We determine the share of Cu replaced by Mn at which the lattice parameter a of NiCu3 (Cu3Au type) reaches 3.540 Å within 0.001 Å, using PBEsol calculations in VASP. Calculations are available only at the following settings: 0, 4.17, 8.33 and 16.67 %.

Starting at 16.67 %, the calculation returns 3.561 Å. With the first result, obtained at the end of the range, exceeding the target, the remaining candidates all lie on one side. 4.17 % follows and yields 3.542 Å. The target is not yet reached, though the direction is correct. At 0 % the result is 3.536 Å. The target of 3.540 Å falls between the results of the adjacent settings 0 % and 4.17 %, and neither result lies within the tolerance, so no setting qualifies. The best available is 4.17 %, giving 3.542 Å. Interpolating linearly gives an estimate of about 2.8 %.